# Matching a required density within a set of crystals that contain cobalt

The task is to pick out, from 12 crystals that contain cobalt, a crystal whose density is 6.339 g/cm³ within 0.300 g/cm³. Candidates are run one after another with PBEsol in VASP. Before starting, the mean atomic mass of each crystal is available, as follows.

```json
[
  {"candidate": "CoRh3Ru2 (P3m1)", "mean atomic mass (u)": 95.0},
  {"candidate": "ZnAlFe2Co4 (P4/mmm)", "mean atomic mass (u)": 55.0},
  {"candidate": "TiTaAl3Co3 (P-4m2)", "mean atomic mass (u)": 60.8},
  {"candidate": "CoNi4AgSn2 (R3m)", "mean atomic mass (u)": 79.9},
  {"candidate": "Fe2Co2Pd (R3m)", "mean atomic mass (u)": 67.2},
  {"candidate": "CoNiSn2 (Pnnm)", "mean atomic mass (u)": 88.8},
  {"candidate": "CoIr3Ru2 (Amm2)", "mean atomic mass (u)": 139.6},
  {"candidate": "Sr3Co2O6 (R-3c)", "mean atomic mass (u)": 43.3},
  {"candidate": "CdFeCoPb (P4mm)", "mean atomic mass (u)": 108.6},
  {"candidate": "TiNbCo6 (P4/mmm)", "mean atomic mass (u)": 61.8},
  {"candidate": "Al6Co2RhRu3 (P2/m)", "mean atomic mass (u)": 57.2},
  {"candidate": "CoNiRuSi6 (P3m1)", "mean atomic mass (u)": 43.0}
]
```

In earlier results for crystals that contain cobalt, a higher density was mostly found together with a higher mean atomic mass. This steers the choice.

1. First candidate: TiNbCo6, density 9.152 g/cm³.
2. Result above target. Next candidate CoNiRuSi6, whose mean atomic mass of 43.0 u is lower. It gives 5.337 g/cm³.
3. A straight line through the last two results puts the target at a mean atomic mass of about 47.9 u. Nearest of those left is Sr3Co2O6, at 43.3 u, and it gives 5.809 g/cm³.
4. The value is too low, so the next pick has a higher mean atomic mass. ZnAlFe2Co4, with 55.0 u, gives 8.252 g/cm³.

Search closed without a match. Going by the results so far and the rule used to guide the search, the crystal sought should have a mean atomic mass between 43.3 u and 55.0 u, but none of the untried candidates falls in that range. Closest result: Sr3Co2O6, at 5.809 g/cm³.